Which of 9 crystals that contain germanium has a Debye temperature of 466 K, within 20 K? To find out, we calculate the Debye temperature with GFN1-xTB in tblite, one candidate at a time. The following table gives, for each candidate, the mean nearest-neighbour distance found in earlier calculations.

```
candidate	mean nearest-neighbour distance (Å)
Si2Ge3Sn3 (Fmm2)	2.507
Si5Ge5Sn2 (P3m1)	2.471
SiGe3C4 (P-43m)	1.957
Ge5C3 (P-43m)	2.127
SiGe7Sn2C10 (C2)	1.973
Si3Ge5 (P-43m)	2.473
Ge15Pb (P3m1)	2.521
Si4GeSn (Pmma)	2.446
GeSnC12 (R3m)	1.607
```

For crystals that contain germanium, earlier results show that the mean nearest-neighbour distance and the Debye temperature mostly move in opposite directions, so that a larger mean nearest-neighbour distance goes with a lower Debye temperature. We used this trend to pick the next candidate.

Our first choice is SiGe7Sn2C10, with a calculated Debye temperature of 589 K. This is too high, so we next take a crystal with a larger mean nearest-neighbour distance: Ge5C3, whose mean nearest-neighbour distance is 2.127 Å. It gives 468 K. So this is the crystal that was sought, and the search ends at this point.